The question for Pb4SeS3 (Pmmm) is at which share of S replaced by Te its volume per atom reaches 29.76 Å³, within 0.30 Å³. We are answering it with r2SCAN calculations in VASP 6.6.1. Runs are only possible at 0, 33.3, 66.7 and 100 %.

At 66.7 %, the starting point, the result is 31.71 Å³. That is too high, and one run doesn't tell us which way to go, so we tried 0 % next. It gives 27.37 Å³.

Drawing a straight line through the last two results puts the target near 37 %. We ran the closest available setting, 33.3 %, and got 29.58 Å³. This is close enough to the target of 29.76 Å³, and we stop after three runs.